Which strain along [001] under uniaxial stress gives Sr2PdO3 (Immm) a volume per atom of 15.23 Å³? A result within 0.01 Å³ counts as a hit. Runs are made with r2SCAN in VASP. Only a fixed set of settings is available. These are -1, 0, +1 and +2 %.

We start at +2 %. The result is 15.32 Å³. The last result was too high. The next step follows from the fact that stretching a crystal usually gives it more volume. We therefore try 0 %. The run gives 15.15 Å³.

By a straight line through the last two points, the target lies at about +0.9 %. We run at +1 %, the nearest setting. This gives 15.23 Å³. This value is close enough to the target. No further runs are needed.